**Locating a prescribed net spin moment per atom within a set of crystals that contain zirconium**

We seek a crystal with a net spin moment per atom of 1.85 μB, within 0.06 μB, among 8 crystals that contain zirconium. Each candidate is calculated in turn with PBE+U, using VASP. The table below lists the volume per atom for each candidate. These values come from earlier calculations.

```
candidate           volume per atom (Å³)
ZrCrPb2O6 (Pmm2)                    13.9
KZr2MnF11 (P-1)                     16.0
Eu4ZrZn15 (R-3m)                    21.2
ZrVFeO6 (C2/m)                      15.6
Gd2Zr3Ge3 (Amm2)                    22.1
ZrMnPb2O6 (P4mm)                    13.6
NaZr2MnF11 (C2/m)                   15.3
La3ZrFe5O14 (P321)                  13.9
```

Among crystals that contain zirconium, the volume per atom and the net spin moment per atom mostly rise together, according to earlier results. The search uses this relation.

ZrVFeO6 is calculated first. The result is 0.00 μB. Since the result is too low, a candidate with a larger volume per atom is chosen. Gd2Zr3Ge3 has a volume per atom of 22.1 Å³ and gives 1.86 μB. With this result the sought crystal is found. The search is complete.